Screening crystals that contain calcium for a target minimum direct gap

The candidates are 12 crystals that contain calcium. The goal is a minimum direct gap of 3.2 eV, within 0.1 eV. Each candidate is calculated separately with HSE06@PBE in GPAW. rev-vdW-DF2 was used for an earlier relaxation of the crystal structures.

Each candidate's mean atomic mass is available before the search starts. The values are as follows.

```json
[
  {"candidate": "CaSn3O4", "structure": "Cm", "mean atomic mass (u)": 57.53},
  {"candidate": "CaPb2I6", "structure": "P3m1", "mean atomic mass (u)": 135.10},
  {"candidate": "CaSnCl4", "structure": "P4/nmm", "mean atomic mass (u)": 50.10},
  {"candidate": "Ca2TaBiO6", "structure": "Pmm2", "mean atomic mass (u)": 56.61},
  {"candidate": "Ca3SnBr8", "structure": "P3m1", "mean atomic mass (u)": 73.18},
  {"candidate": "CaSnI2F2", "structure": "P4mm", "mean atomic mass (u)": 75.10},
  {"candidate": "CaSnO2", "structure": "P4mm", "mean atomic mass (u)": 47.70},
  {"candidate": "CaGeCl4", "structure": "P4/nmm", "mean atomic mass (u)": 42.42},
  {"candidate": "Ca3SnCl8", "structure": "P3m1", "mean atomic mass (u)": 43.55},
  {"candidate": "CaCl2", "structure": "R-3m", "mean atomic mass (u)": 36.99},
  {"candidate": "Ca3SnI8", "structure": "P3m1", "mean atomic mass (u)": 104.51},
  {"candidate": "Ca2SO", "structure": "P-4m2", "mean atomic mass (u)": 32.05}
]
```

Among crystals that contain calcium, a higher mean atomic mass mostly goes with a smaller minimum direct gap. The search uses this to choose the next candidate.

The first candidate is CaPb2I6. Its minimum direct gap comes out as 3.0 eV.

The target is higher than this result. The next choice is Ca3SnI8, whose mean atomic mass is lower, at 104.51 u. It gives 2.9 eV.

The rule of thumb fails for Ca3SnI8, whose result moved away from the target. This shows that the mean atomic mass does not explain everything. The search proceeds. Since the value is too low, the next crystal needs a lower mean atomic mass. CaSnI2F2 has a mean atomic mass of 75.10 u. Its calculated value is 3.0 eV.

This result is too low. The next candidate therefore has a lower mean atomic mass. It is Ca3SnBr8, with a mean atomic mass of 73.18 u. Its result is 3.3 eV.

This crystal is the one that was looked for. The search ends here.